A maximum zone-centre phonon frequency without LO shift of 276.17 cm⁻¹, within 10.00 cm⁻¹, is the target for a search among 10 crystals that contain phosphorus. Each candidate is calculated in turn with PBEsol in VASP. Each candidate is listed below with its known mean atomic mass.

| candidate | mean atomic mass (u) |
|---|---|
| ScGaAsP (P3m1) | 55.14 |
| Cd2PI (P3m1) | 95.67 |
| In2BSb2P (I-4m2) | 85.82 |
| Al2Ga2P3Cl3 (C2) | 39.27 |
| Li2ZnCdP2 (R3m) | 42.27 |
| Al4PN3 (Amm2) | 22.62 |
| Ga4SbP3 (Amm2) | 61.70 |
| Y3TlP4 (Pm-3m) | 74.37 |
| AlGa3P2N2 (P3m1) | 40.76 |
| NaLi2LaP2 (P-3m1) | 39.62 |

A trend is known from earlier results for crystals that contain phosphorus: a higher mean atomic mass mostly goes with a lower maximum zone-centre phonon frequency without LO shift. It is applied here to guide the choice.

Calculation of the first candidate, Ga4SbP3, yields 355.24 cm⁻¹.

As the last value lies above the target, Y3TlP4, with a higher mean atomic mass of 74.37 u, follows. It yields 281.13 cm⁻¹.

This result is close enough to 276.17 cm⁻¹, and the crystal is taken as the one sought. In total, two runs were made.